The question for ZnGa4CdO8 (F-43m) is at which share of Ga replaced by Al its volume per atom reaches 10.25 Å³, within 0.05 Å³. We answer it with MACE-MPA-0 calculations in MACE 0.3.16. The calculations can be done at 0, 25, 50, 75 and 100 % and at no other settings.

The search begins at 25 %, with a result of 11.09 Å³. This is too high. A single run says nothing about which way the value moves, so we tried 0 % as well and got 11.35 Å³. The direction was wrong. On the other side, at 75 %, the result is 10.55 Å³. The change went the right way but fell short. Moving on to 100 % gives 10.27 Å³. This is within the tolerance. The search ends at 100 %, with 10.27 Å³, after four runs in total.